# Which of the crystals of 5 elements reaches a given band gap

This section searches 11 crystals of 5 elements for a band gap of 3.8 eV within 0.2 eV. Each candidate is calculated in turn with mBJ in VASP. Before these calculations, the crystal structures are relaxed with PBEsol.

Each candidate comes with a known mean atomic mass, collected in the table below.

| candidate | structure | mean atomic mass (u) |
|---|---|---|
| Al3In3Sb2As2P2 | Cm | 73.39 |
| HfSiGeSnO8 | I-4m2 | 43.83 |
| TaInBiSbO8 | Cm | 62.88 |
| GaInP2N4O2 | P1 | 33.45 |
| Y6AlGaCd2S14 | P3 | 54.33 |
| Li4H4SeSO10 | P1 | 15.14 |
| AlInCu2W4O16 | C2 | 52.51 |
| Al2GaInSb2As2 | Pm | 78.98 |
| HfSi2Ge4SnO16 | C2/m | 37.49 |
| HfSiGePbO8 | P2 | 51.20 |
| NaLiTiMoO6 | R3 | 26.97 |

Earlier results establish a rule that holds for crystals of 5 elements: as the mean atomic mass rises, the band gap mostly falls. This rule steers the search.

Our first calculation, for GaInP2N4O2, gives a band gap of 4.1 eV. We continue with HfSi2Ge4SnO16, whose mean atomic mass is higher at 37.49 u, because the last result is too high. This yields 3.9 eV. The result matches the target within the tolerance, which identifies this crystal as the one sought.